# Screening crystals of space group I-42d for a chosen minimum optical phonon frequency

We search 11 crystals of space group I-42d for one with a minimum optical phonon frequency of 124 cm⁻¹, within 8 cm⁻¹. Each candidate is calculated separately with r2SCAN in VASP 6.6.1. Earlier calculations give the mean nearest-neighbour distance of each candidate. They are listed below.

```
candidate  mean nearest-neighbour distance (Å)
CdSnAs2                                   2.63
InAuTe2                                   2.76
GaAuTe2                                   2.67
MgTiN2                                    1.97
MgHgTe2                                   2.81
InAgS2                                    2.50
GaAlAs2                                   2.46
InAgSe2                                   2.62
AlAuTe2                                   2.67
GaAlN2                                    1.90
SiO2                                      1.61
```

We use a trend from earlier results for crystals of space group I-42d: where the mean nearest-neighbour distance is larger, the minimum optical phonon frequency is mostly lower.

1. The search begins with GaAuTe2. The result is 21 cm⁻¹.
2. This is too low, so we pick a crystal with a smaller mean nearest-neighbour distance: MgTiN2, at 1.97 Å. It gives 274 cm⁻¹.
3. The linear estimate is a mean nearest-neighbour distance of about 2.39 Å. The closest remaining candidate is GaAlAs2, at 2.46 Å, which gives 90 cm⁻¹.

Across three runs, the search did not reach its goal. The data and the guiding rule place the wanted mean nearest-neighbour distance between 1.97 Å and 2.46 Å. There is no untried candidate in that interval. The nearest value was 90 cm⁻¹, for GaAlAs2.